The search looks among 11 films that contain selenium for one with an ionisation energy of 5.76 eV, to within 0.06 eV. Candidates are calculated one after the other with HSE06@PBE in GPAW. The geometries come from an earlier relaxation with PBEsol.

The following values of band gap come from earlier calculations on the candidates.

```
candidate,crystal structure,film,band gap (eV)
ZnSe(10-10),–,"14 Å, Se at the surface",2.66
CdSe(10-10),wurtzite,7.4 Å,2.13
MgCd3Se2S2(010),Cm,4.2 Å,3.19
PdPtSe4(001),P2_1/c,5.9 Å,1.64
CsInSe3(100),P2_1/c,8.0 Å,2.75
Ge3SnTe2Se2(010),Cm,10.3 Å,0.87
NaSbTeSe(11-20),R3m,6.3 Å,1.09
Zn2TeSe(10-10),–,"7 Å, Se at the surface",2.76
ZnHgSeS(11-20),R3m,4.1 Å,2.66
CaSe(001),rock salt,5.9 Å,3.57
Cd2TeSe(11-20),P3m1,13.3 Å,1.81
```

For films that contain selenium, earlier results suggest that the ionisation energy is mostly higher where the band gap is larger. The choice of candidates follows this trend.

The calculation for NaSbTeSe(11-20), the first candidate, gives 4.87 eV. That is too low, so a crystal with a larger band gap comes next: CdSe(10-10), whose band gap is 2.13 eV. It gives 6.21 eV. A linear estimate places the target at a band gap of about 1.78 eV. The nearest candidate still available is Cd2TeSe(11-20), with 1.81 eV, and its result is 5.83 eV. On a straight line through the two latest results, the target corresponds to a band gap near 1.75 eV. Next is PdPtSe4(001), the closest of those left at 1.64 eV. It gives 5.78 eV. That matches the target of 5.76 eV, and the search stops with this crystal.